Finding the strain along [010] under uniaxial stress that gives VWSi4 (C2/m) a target density

The density of VWSi4 (C2/m) depends on the strain along [010] under uniaxial stress. Which strain along [010] under uniaxial stress gives 7.287 g/cm³, within 0.005 g/cm³? r2SCAN calculations in VASP are used to find out. Runs are available only at 0, +1, +2 and +3 %.

The first run is at 0 %. It gives 7.384 g/cm³.

So far the value is too high. The search moves to +1 % because stretching a crystal usually lowers its density. Result: 7.351 g/cm³.

The last two runs, joined by a straight line, point to about +2.9 %. The closest available setting is +3 %, which gives 7.287 g/cm³.

This meets the target of 7.287 g/cm³. No further runs.